Among 11 crystals of space group I4/m, one with an effective hole mass of 1.229 mₑ, within 0.030 mₑ, is sought. Calculations use PBE in the unnamed code, one candidate per run. Band gap for each candidate, from earlier calculations:

```
candidate	band gap (eV)
Ca2TaSbO6	1.72
MgCd2WO6	1.76
PbTiO3	2.42
In2Te5	1.05
HfPbO3	2.47
Sr2TaSbO6	1.89
Ca2TaBiO6	2.55
ZrTiPb2O6	2.15
TaSn2SbO6	0.65
B2Te5	0.82
PbZrO3	2.46
```

Guide for crystals of space group I4/m: a larger band gap mostly means a larger effective hole mass, according to earlier results. First run: Ca2TaSbO6, giving 0.386 mₑ. Since the value falls short of the target, PbTiO3 is chosen next for its larger band gap of 2.42 eV. Result: 1.231 mₑ. This is the crystal sought, and the search ends.